For ZnSnO2 (Pm), the pressure is varied until the calculated volume per atom equals 13.52 Å³ within 0.06 Å³. All runs use LDA in CP2K 2026.2. Calculations are available only at the settings 0, 2, 4 and 6 GPa.

At 0 GPa, the first calculation yields 14.36 Å³. At this stage the value was too high. It is known that pressure lowers the volume per atom. The search therefore turned to 4 GPa, and the result was 13.49 Å³. This meets the target of 13.52 Å³ within the tolerance, and the search concludes after two runs.